We searched for the biaxial strain in the (0001) plane that gave AlIn2N3 (P3m1) a volume per atom of 14.56 Å³, within 0.04 Å³. The calculations used PBE in GPAW. We could run the calculations at -2, -1, 0, +1 and +2 % and at no other settings.

We started at 0 %. The result was 14.15 Å³.

Stretching a crystal usually gives it more volume. The value so far was too low, so this fixed the side to search. We ran +2 % and obtained 14.54 Å³.

This was within the tolerance. The search stopped.